The aim is to find the pressure at which the volume per atom of PtSeS (P3m1) reaches 18.6 Å³, within 0.1 Å³. This is determined from rev-vdW-DF2 calculations in VASP 6.6.1. No runs can be made at settings other than 0, 1.5, 3 and 6 GPa.

Starting at 0 GPa, the result is 19.3 Å³.
The next run uses 3 GPa and gives 18.2 Å³. It was chosen because the value so far is too high and pressure lowers the volume per atom.
Fitting a straight line to the last two results puts the target near 1.9 GPa. The run is made at 1.5 GPa, the nearest available setting, giving 18.7 Å³.
With 18.7 Å³ at 1.5 GPa, the target is reached. In total, three runs were needed.